**Finding a target ionisation energy within films that contain oxygen**

The search covers 15 films that contain oxygen. Goal: an ionisation energy of 4.920 eV, within 0.200 eV. Each candidate is run separately with LAK in VASP 6.6.1. Geometries were taken from PBEsol relaxations done before these calculations. Earlier calculations give the band gap of each candidate:

```
candidate	crystal structure	film	band gap (eV)
MgV2O6(110)	C2/m	6.5 Å	3.00
Ge2SnO6(001)	C2/c	8.0 Å	1.64
SrLaGaO4(100)	I4mm	9.6 Å	3.14
HfO2(001)	P2_1/c	10.3 Å	4.21
Mg3ZnSn2O6(100)	–	13 Å, Sn at the surface	2.08
AlGaO3(11-20)	R3c	9.8 Å	2.90
TiGe2O6(001)	C2	17.3 Å	4.33
SnSiO4(010)	Pc	5.3 Å	3.47
Ge3S2O4(101)	–	7 Å, S at the surface	1.64
GeSnO4(010)	Cmmm	13.1 Å	1.60
LaCuSeO(100)	P4/nmm	4.0 Å	1.29
Cu2O(111)	Pn-3m	9.8 Å	0.79
LiAlO2(001)	P4_12_12	7.8 Å	4.34
AlGaCu2O4(001)	Pnnm	7.3 Å	1.25
CdSnO3(001)	C2/m	7.0 Å	1.76
```

The choice rests on earlier results for films that contain oxygen. There, the ionisation energy is mostly higher where the band gap is larger. The first candidate is Mg3ZnSn2O6(100). Its ionisation energy comes out as 5.138 eV. Too high. A crystal with a smaller band gap comes next: CdSnO3(001), at 1.76 eV. It gives 8.014 eV. The rule of thumb fails for CdSnO3(001), whose result drifted from the target. More than band gap is at work. To bring the value down, the next candidate has a smaller band gap: Cu2O(111) (0.79 eV). It returns 4.893 eV. This is the crystal that was looked for.